For SnSe2 (CdI2 type), we search for the number of layers that gives a band gap of 0.447 eV, within 0.010 eV. Each run uses vdW-DF-cx in VASP. We take the structures from an earlier relaxation with PBE+D3(BJ). We can run the calculations only at 1, 2, 3 and 5 layers.

We begin with 3 layers, which gives 0.593 eV. Since the value is too high and one point gives no direction, we add a run at 1 layer, which yields 0.718 eV.

That step takes us away from the target, so we go the other way, to 5 layers, and obtain 0.448 eV. That is close enough to the target of 0.447 eV, and the search ends.